Here we search for the strain along [0001] under uniaxial stress that gives AlGa3O6 (R3) a minimum direct gap of 5.136 eV, within 0.010 eV, using HSE06@PBE in GPAW 26.7.0. The crystal structures were relaxed beforehand with another method, PBEsol. The choice is limited to -0.75, 0, +0.75 and +1.5 %, the only settings at which runs can be made.

A first run at 0 % gives 5.227 eV. That is too high, and one run does not show which way to go, so we try +1.5 %. It gives 5.105 eV. Now the target is enclosed by the runs at 0 % and +1.5 %. Between them we pick +0.75 %, which gives 5.168 eV. No setting hits the target. The neighbours +0.75 % and +1.5 % give results on either side of 5.136 eV, but neither is within the tolerance. The closer one is +1.5 %, with 5.105 eV. A straight line between the two reaches 5.136 eV at about +1.13 %.